At which strain along [0001] under uniaxial stress does Zn4Hg4SeS7 (P3m1) attain a mean nearest-neighbour distance of 2.447 Å within 0.001 Å? I address this question with PBE in VASP. Calculations were feasible at -4.5, -3, -1.5 and 0 % and at no other setting.

The initial run at 0 % gives a value of 2.454 Å.

At this point my result was too high. It is known that stretching a crystal usually moves its atoms apart, so the next setting I chose was -3 %, and it yielded 2.441 Å.

Drawing a straight line through the two most recent results, I place the target at about -1.6 %. The calculation at -1.5 %, the closest setting available, yields 2.447 Å.

This matches the target of 2.447 Å within the tolerance, so I stopped the search after three runs.